Searching among crystals of four elements for a given minimum direct gap

Which of 15 crystals of four elements has a minimum direct gap of 0.90 eV, within 0.10 eV? To find out, the minimum direct gap is calculated with r2SCAN in GPAW for one candidate at a time. Relaxation of the crystal structures had been carried out with PBE before the present calculations.

As a guide, the known mean atomic mass of each candidate is collected in the table that follows.

```
candidate           mean atomic mass (u)
Ba2TaBiS6 (Fm-3m)                  85.70
Ti2GePbO6 (I4mm)                   47.16
Ga3In3AsP5 (P3m1)                  65.29
Li2NbAsO6 (R3)                     27.77
CsInSO (Pmm2)                      73.95
Mg2ScTaO6 (Pmm2)                   37.05
AlGa3As2P2 (Cm)                    55.99
K2NbSbO6 (Fm-3m)                   38.89
AlGaBAs3 (C222_1)                  55.38
AlGaCu2O4 (P2/m)                   35.97
GaCuPCl (R3m)                      49.92
MgIn2SiO6 (P-6m2)                  37.80
AlGaBN3 (P3m1)                     24.92
Sc2AlInN4 (Cmmm)                   35.97
LaAl2BiO6 (P4/mmm)                 49.78
```

Among crystals of four elements, a higher mean atomic mass has mostly gone together with a smaller minimum direct gap in earlier results, and the search makes use of this.

The search starts with Ti2GePbO6. Its minimum direct gap is 2.90 eV.

Being too high, the value points to a higher mean atomic mass. Accordingly, CsInSO (73.95 u) is calculated next, giving 0.83 eV.

That matches the target of 0.90 eV within the tolerance, so this is the crystal that was looked for.